Which of 10 crystals that contain lanthanum has a mean nearest-neighbour distance of 2.2154 Å, within 0.0300 Å? We calculate the mean nearest-neighbour distance with PBEsol in GPAW, one candidate at a time. Before starting, here is the mean atomic mass of every candidate:

| candidate | structure | mean atomic mass (u) |
|---|---|---|
| La2NbZnO6 | P4/mmm | 53.21 |
| LaGa3Cu | I4mm | 82.33 |
| LaIr2 | cubic Laves | 174.45 |
| LaNbO4 | Pmn2_1 | 49.30 |
| LaMn4In8 | I4/mmm | 98.25 |
| LaIr2Si2 | I4/mmm | 115.90 |
| LaSn2O6 | I-42m | 52.48 |
| LaPt2GeSn | Pmm2 | 144.08 |
| LaZnNi4 | P-6m2 | 73.18 |
| KLaHfSnO6 | F-43m | 57.12 |

We pick candidates with one trend in mind. In earlier results for crystals that contain lanthanum, a higher mean atomic mass mostly came with a larger mean nearest-neighbour distance. The first candidate is LaIr2Si2, and its mean nearest-neighbour distance comes out as 2.5654 Å. That is too high, so the next candidate should have a lower mean atomic mass: LaZnNi4, with 73.18 u. It gives 2.5037 Å. Too high. Next is LaNbO4, whose mean atomic mass is lower, at 49.30 u. Its result is 2.0195 Å. Drawing a straight line through the last two points, we expect the target at a mean atomic mass of about 58.96 u. We pick KLaHfSnO6, whose mean atomic mass of 57.12 u is nearest, and get 2.1991 Å. That meets the target of 2.2154 Å within the tolerance, so this is the crystal we wanted.